BaNiS2 (P4/nmm): choosing the strain along [110] under uniaxial stress to reach a target uniaxial stress

We want to find the strain along [110] under uniaxial stress at which BaNiS2 (P4/nmm) has a uniaxial stress of 1.45 GPa, give or take 0.30 GPa. The runs use PBEsol in VASP. The choice is limited to -2, -1, +1 and +2 %. Runs at other settings are not possible.

Our starting point is -1 %, which gives -1.53 GPa.

The result so far is too low, and more stretching needs more tensile stress. On that basis the search continues with +1 %, which returns 1.41 GPa. Since this is within the tolerance, we stop here.